Here the question is which of 11 crystals of space group P4bm reaches a lattice parameter a of 8.361 Å within 0.030 Å, answered by calculating one candidate at a time with PBE+U in VASP.

Already available for all candidates is the mean atomic mass, as listed here.

```
candidate   mean atomic mass (u)
Cr3Hg2O8                    52.7
Rb2V3O8                     34.8
Na2VP2O8                    22.1
Ba2CrSn2O8                  53.2
V2MnTl2O8                   53.4
K2V3O8                      27.6
Na2MnP2O8                   22.4
Sr2CrGe2O8                  38.5
Na2V3O8                     25.1
Sr2VGe2O8                   38.4
Li2MnN2O8                   17.3
```

In earlier results for crystals of space group P4bm, a higher mean atomic mass usually came with a larger lattice parameter a. Candidates were selected with this in mind.

1. The search opens with Ba2CrSn2O8, whose lattice parameter a comes out at 9.059 Å.
2. Too high. A crystal with a lower mean atomic mass is chosen, K2V3O8 (27.6 u), and gives 9.025 Å.
3. The value lies above the target. The search therefore moves to Na2VP2O8, whose mean atomic mass of 22.1 u is lower, and obtains 8.352 Å.

At 8.352 Å, Na2VP2O8 meets the target, which completes the search after three runs.